### The strain along [100] under uniaxial stress at which Ba2TaBiO6 (C2/m) reaches a chosen volume per atom

Using PET-MAD-S 1.6 in UPET, I searched for the strain along [100] under uniaxial stress at which the volume per atom of Ba2TaBiO6 (C2/m) equals 15.81 Å³, within a tolerance of 0.01 Å³. Runs are possible only at the following settings: -1, 0, +1 and +2 %.

A first run at 0 % gave a value of 15.74 Å³. It is known that stretching a crystal usually gives it more volume. As the value was too low, the next run used +1 %, and the result was 15.81 Å³. As this is within the tolerance, no further runs were needed. The search took two runs in total.